Determination of the biaxial strain in the (001) plane at which TiCu4S4 (I-42m) attains a specified volume per atom

Calculations with PBEsol in VASP are carried out at several values of the biaxial strain in the (001) plane until the volume per atom of TiCu4S4 (I-42m) lies within 0.030 Å³ of 16.483 Å³. Results can be obtained at -4.5, -3, -1.5 and 0 % and at no other setting.

The first calculation, at 0 %, yields 16.696 Å³. It is known that stretching a crystal usually gives it more volume. With the current value too high, the appropriate next setting is therefore -1.5 %, giving 16.473 Å³. That result lies within the tolerance, and the search is complete.